## Screening crystals that contain nitrogen by effective hole mass

We look for an effective hole mass of 0.761 mₑ, within 0.030 mₑ, among 13 crystals that contain nitrogen. The candidates are calculated one after the other with PBEsol, run in VASP. Earlier calculations provide a useful starting point. The table lists the band gap of every candidate.

```
candidate,band gap (eV)
Sc3AlN4 (P-6m2),0.885
YSc4AlInN7 (Cm),0.593
BN (wurtzite),4.949
Al2InBN4 (Pm),2.256
In3BN4 (R-3m),0.298
La8Te3Se3N4 (Pm),0.665
Ga3InN4 (I-42m),0.987
YScAl2In2N6 (P3m1),1.393
Y2Sc3Al3InN9 (P31m),0.961
Y2AlGaN4 (I-4),2.558
MgZnSi2N4 (P2_1),3.657
Cu2SeC2SN2 (Pm),1.989
Ga3In2N5 (C2),0.641
```

A trend from earlier results guides the choice. Among crystals that contain nitrogen, those whose band gap is larger mostly have an effective hole mass that is larger.

First in line is Y2AlGaN4. The calculated effective hole mass is 1.130 mₑ.

The value is above the target. We therefore choose Y2Sc3Al3InN9, which has a smaller band gap of 0.961 eV, and obtain 0.481 mₑ.

Following the straight line through the last two results leads to a band gap near 1.650 eV. The best match left is YScAl2In2N6, at 1.393 eV. Its value is 0.693 mₑ.

A linear estimate from the last two results points to a band gap of about 1.532 eV. Among the remaining crystals, Cu2SeC2SN2 is closest at 1.989 eV, and it yields 0.549 mₑ.

The rule of thumb fails for Cu2SeC2SN2. Its result lies further from the target, so the band gap does not tell the whole story. We go on. We are below the target, so the next crystal should have a larger band gap. Al2InBN4 fits, with 2.256 eV, and gives 0.757 mₑ.

The result lies within the tolerance, so we have found the crystal we wanted after five runs.